This search looks for the biaxial strain in the (001) plane that gives AlP (zinc blende) a minimum direct gap of 2.82 eV. The tolerance is 0.02 eV. Each run uses WC in FLEUR. Before these calculations, the structures had been relaxed with PBE. The search is limited to 0, +0.75, +1.5 and +2.25 %. Runs cannot be made at any other setting.

The first run is at +2.25 %. It gives 2.64 eV. No setting lies past the one used first. That first value was too low. The search can therefore move in one direction only. It moves to +1.5 %, which gives 2.75 eV. A straight line through the last two runs reaches the target at about +1.02 %. The nearest available setting is +0.75 %. It gives 2.86 eV. The target, 2.82 eV, sits between two neighbouring settings. These are +0.75 % and +1.5 %. Each result is outside the tolerance. +0.75 % gives the nearer value, 2.86 eV. Interpolating between them gives roughly +1.02 %.